# Determination of the thickness of a film with (110) faces at which GaN (zinc blende) attains a target electron affinity

The question addressed here was at which thickness of a film with (110) faces the electron affinity of GaN (zinc blende) would equal 3.850 eV to within 0.007 eV. It was answered with HSE06@PBE calculations in GPAW. The geometries used here were taken from earlier relaxations with PBEsol. The grid of settings comprised 4.9, 8.1, 11.3 and 14.6 Å only.

The first run, at 4.9 Å, gave 4.038 eV.

A value that was too high came from the first run, which used an extreme setting. The remaining settings all lay on one side, so 8.1 Å was taken next, with a result of 3.888 eV.

The value had moved towards the target without reaching it, so the search continued in the same direction at 11.3 Å, giving 3.848 eV.

With this result inside the tolerance, the search ended.

In the order of execution, the runs described in this section were as follows.

```
thickness (Å)	electron affinity (eV)
4.9	4.038
8.1	3.888
11.3	3.848
```